The task is to find, among 12 crystals with the zinc-blende structure, one whose width of the top valence band is 4.55 eV to within 0.20 eV. Each candidate is calculated in turn with PBE in the unnamed code.

Before starting, it helps to look at what is already known. The shortest interatomic distance of each candidate has been calculated before and is given below.

| candidate | shortest distance (Å) |
|---|---|
| CuCl | 2.35 |
| BP | 1.97 |
| InP | 2.58 |
| PbTe | 3.18 |
| SiC | 1.90 |
| AlP | 2.38 |
| CsBr | 3.55 |
| NaCl | 2.71 |
| ZnSe | 2.48 |
| GaP | 2.38 |
| BAs | 2.08 |
| CdTe | 2.87 |

Among crystals with the zinc-blende structure, a larger shortest interatomic distance has mostly gone with a smaller width of the top valence band in earlier results. This tells us where to look first. The first candidate is CuCl, and its width of the top valence band comes out as 1.08 eV. To bring the result up, we pick a crystal with a smaller shortest interatomic distance, namely SiC at 1.90 Å. The calculation gives 4.63 eV. This result agrees with 4.55 eV within the tolerance, and the search ends with this crystal after two runs.